Goal: among 13 crystals of three elements, find one with a band gap of 3.6 eV within 0.2 eV. The band gap is computed with r2SCAN in VASP 6.6.1 for one candidate after another. The mean atomic mass is already known for every candidate and is listed below.

```
candidate	structure	mean atomic mass (u)
Be2PbS3	P-3m1	53.57
Fe2Co2Pt	R3m	84.93
Hf3InN4	Pm-3m	88.29
CaZn3F8	Pm-3m	32.35
GaCuS2	P-4m2	49.35
HfTaN	Pm	124.48
Al3GaRu2	C2	58.80
GaCuC	half-Heusler	48.43
Al3BN4	Pmm2	18.47
Y2Hf2O7	Fd-3m	58.80
Ga2InAs3	Imm2	79.84
AlFeRe2	Pmmm	113.81
CaCd3O4	Pm-3m	55.16
```

Earlier results for crystals of three elements show that those with a higher mean atomic mass mostly have a smaller band gap. This relation guides the choice among the candidates. The first calculation, for Be2PbS3, gives a band gap of 0.0 eV. That is too low, so the next candidate should have a lower mean atomic mass. I chose Al3BN4, whose mean atomic mass is 18.47 u. It gives 3.5 eV. That is within tolerance of the target, so this is the crystal the search was for.